The question is at which pressure the maximum zone-centre phonon frequency without LO shift of FeNi (P4/mmm) reaches 306.38 cm⁻¹, within 0.80 cm⁻¹. Calculations with PBEsol in VASP 6.6.1 answer it. Runs are available only at the following settings: 0, 1.5, 3 and 6 GPa.

At 0 GPa the result is 300.04 cm⁻¹. The first setting tried was the outermost one available. The value it produced was too low. Only one direction is left open. The next run uses 1.5 GPa and returns 304.16 cm⁻¹. A linear estimate from the last two runs puts the target near 2.3 GPa. The run is made at 3 GPa, the closest setting. The result is 308.17 cm⁻¹. Between 1.5 GPa and 3 GPa there is no further setting. Their results enclose the target of 306.38 cm⁻¹. Each misses the tolerance. The best available result is 308.17 cm⁻¹, from 3 GPa. Interpolating linearly gives about 2.3 GPa for the target.

The following table records each run described above, from first to last.

| pressure (GPa) | max. phonon at Γ, no LO shift (cm⁻¹) |
|---|---|
| 0 | 300.04 |
| 1.5 | 304.16 |
| 3 | 308.17 |